# Determination of the share of As replaced by Sb at which Mg3As2 (Pn-3m) attains a prescribed lattice parameter a

This problem asks for the share of As replaced by Sb that brings the lattice parameter a of Mg3As2 (Pn-3m) to 6.17 Å, within 0.02 Å. Each run is an r2SCAN calculation in VASP. Only the settings 0, 25, 50, 75 and 100 % are available for the runs.

The first run, at 25 %, gives 6.27 Å.

As the value exceeds the target and one point gives no direction, a second calculation is carried out at 0 %. It yields 6.16 Å.

The result agrees with the target of 6.17 Å within the tolerance, so the search is complete after two runs.